At which biaxial strain in the (001) plane does the density of MnNi5Pt6 (P4/mmm) reach 15.274 g/cm³, within 0.020 g/cm³? PBE calculations in VASP answer this. The available settings are -1, 0, +1 and +2 %, and no others.

A first calculation at 0 % yields 15.411 g/cm³. The value so far is too high. Since stretching a crystal usually lowers its density, the next setting is +1 %, which gives 15.308 g/cm³. The target is still not reached after a step in the right direction, so the next run is at +2 %: 15.220 g/cm³. The target 15.274 g/cm³ is bracketed by the neighbouring settings +1 % and +2 %, but neither result is close enough, so the search stops without a hit. +1 % is closest at 15.308 g/cm³. Interpolating linearly yields about +1.4 %.